A crystal with a band gap of 1.45 eV, within 0.06 eV, was searched for among 10 crystals that contain indium. To this end, the band gap was computed with ABINIT, using WC, for one candidate at a time. Prior to these calculations, all structures were relaxed at the r2SCAN level.

The table below summarizes the mean atomic mass of the candidates, which was known prior to the search.

```
candidate	structure	mean atomic mass (u)
InCuTe2	P-4m2	108
Y2ScIn3N6	C2	54
AlInS3	R3c	48
Al2InP3	P3m1	44
CuInS2	P-4m2	61
Al2GaInS6	R3	43
Al2InSbP2	Imm2	59
Sc2AlIn3N6	P2/m	45
InCuSeS	Pmm2	72
Al2InAsP2	Imm2	51
```

The choice of the next candidate was based on earlier results for crystals that contain indium, according to which a higher mean atomic mass is mostly accompanied by a smaller band gap.

For Al2InP3, the first candidate, the band gap was calculated as 1.17 eV. As the value was too low, Al2GaInS6 was taken next because of its lower mean atomic mass of 43 u. A value of 1.51 eV was obtained. After two runs, Al2GaInS6 was identified as meeting the target of 1.45 eV, with 1.51 eV.